**A target effective electron mass among crystals of three elements**

This search looks for a crystal with an effective electron mass of 0.259 mₑ, within 0.020 mₑ, among 9 crystals of three elements. The effective electron mass is calculated with r2SCAN in VASP, one candidate at a time.

The following table lists the band gap of each candidate. These values come from earlier calculations.

| candidate | structure | band gap (eV) |
|---|---|---|
| CaSiF6 | Fm-3m | 8.301 |
| WPb2O5 | C2/m | 3.304 |
| Mg5SeS4 | Imm2 | 3.617 |
| AlHO2 | Pa-3 | 6.496 |
| In3AsP2 | Pmn2_1 | 0.608 |
| AlHO2 | Pmn2_1 | 6.941 |
| HfTi3O8 | Cm | 2.685 |
| Ge3Sn3N8 | Pm | 1.135 |
| AlGa4P5 | R3m | 1.857 |

The choice of candidates is guided by earlier results for crystals of three elements. In these, the effective electron mass is mostly larger when the band gap is larger. AlHO2 (Pmn2_1) is calculated first. It gives 0.395 mₑ. This result is too high. The next candidate therefore has a smaller band gap. It is AlHO2 (Pa-3), with a band gap of 6.496 eV. Its result is 0.379 mₑ. The value exceeds the target. A crystal with a smaller band gap is chosen next: Mg5SeS4, at 3.617 eV. It gives 0.263 mₑ. Its result matches the target of 0.259 mₑ within the tolerance. This crystal is the one sought.